**Finding the biaxial strain in the (010) plane at which CoNi2PtSi4 (Pm) reaches a wanted volume per atom**

For CoNi2PtSi4 (Pm), we ask which biaxial strain in the (010) plane gives a volume per atom of 12.74 Å³, with a tolerance of 0.01 Å³, and answer it with PBE runs in VASP. Runs can be performed at -2, -1, 0, +1 and +2 %, but not at any intermediate setting.

The first calculation, at 0 %, yields 12.90 Å³. Given that stretching a crystal usually gives it more volume, we step from a result that is too high to −2 %. There we find 12.74 Å³. This matches the target of 12.74 Å³ within the tolerance, so the search ends.